# Matching a desired elastic constant C13 across crystals of space group R32 that contain nitrogen

The question here is which of 10 crystals of space group R32 that contain nitrogen has an elastic constant C13 of 71.4 GPa, within 5.0 GPa, with the elastic constant C13 calculated for one candidate at a time at the PET-MAD-S 1.6 level in UPET.

Previous calculations have established the formation energy for each candidate, and the table that follows gathers these results.

| candidate | formation energy (eV/atom) |
|---|---|
| TaNb2N3 | -1.3713 |
| VW2N3 | -0.6442 |
| Ca3BBr3N2 | -1.9312 |
| TaMo2N3 | -0.7326 |
| TaV2N3 | -1.3817 |
| TaW2N3 | -0.5582 |
| TiNb5N6 | -1.4457 |
| HfNb5N6 | -1.4466 |
| VMo2N3 | -0.7825 |
| Ta2VN3 | -1.3682 |

Earlier results for crystals of space group R32 that contain nitrogen show that those with a higher formation energy mostly have a higher elastic constant C13, and this trend guided the choice of candidates.

Calculated first, TaMo2N3 has an elastic constant C13 of 138.3 GPa. As the result exceeds the target, the search turns to a crystal with a lower formation energy, namely TaNb2N3 (-1.3713 eV/atom), and obtains 100.4 GPa. Joining the last two results by a straight line suggests a formation energy near -1.8600 eV/atom. The nearest remaining candidate is Ca3BBr3N2, with -1.9312 eV/atom, for which the result is 11.5 GPa. On a linear estimate from the two latest results, the target corresponds to a formation energy of roughly -1.5539 eV/atom, so HfNb5N6 (-1.4466 eV/atom), the closest of those left, is calculated next and yields 73.0 GPa. HfNb5N6 meets the target with 73.0 GPa, after four runs.